Which of 12 crystals of three elements has an effective electron mass of 0.188 mₑ, give or take 0.030 mₑ? To answer this, we calculate the effective electron mass of one candidate after another, using PW91 in FLEUR. Before these calculations, all structures were relaxed with a different method, PBEsol.

Earlier calculations already give the minimum direct gap for each candidate, as listed in the following table.

```
candidate,minimum direct gap (eV)
MgAl2C2 (P-3m1),3.0
InAlSb2 (P3m1),0.4
KTlI2 (P-3m1),2.9
LaAlO3 (R-3c),4.1
AlGa2As3 (I-4m2),0.8
ZnSnO3 (R32),1.3
TiSiC2 (R3m),1.4
PbZrO3 (cubic perovskite),2.5
NaInSe2 (R-3m),1.3
AlBN2 (P3m1),5.1
CsCdF3 (cubic perovskite),4.6
LaAlO3 (cubic perovskite),3.7
```

The choice of candidates is guided by earlier results for crystals of three elements, in which a larger minimum direct gap mostly comes with a larger effective electron mass.

1. Our first choice is AlBN2. Its effective electron mass is 0.505 mₑ.
2. Because the value is above the target, we look for a smaller minimum direct gap and take MgAl2C2 (3.0 eV). Its result is 0.363 mₑ.
3. A straight line through the last two results puts the target at a minimum direct gap of about 0.4 eV. Of the candidates left, InAlSb2 is closest, at 0.4 eV. It gives 0.040 mₑ.
4. From the last two results, a linear estimate gives a minimum direct gap of roughly 1.6 eV. Among the candidates left, TiSiC2 is nearest with 1.4 eV. The result is 0.796 mₑ.
5. A straight line through the last two results puts the target at a minimum direct gap of about 0.6 eV. Nearest remaining: AlGa2As3 (0.8 eV), which gives 0.055 mₑ.
6. Because the value is below the target, we look for a larger minimum direct gap and take ZnSnO3 (1.3 eV). Its result is 0.190 mₑ.

This crystal is therefore the one we were looking for, and the search ends here.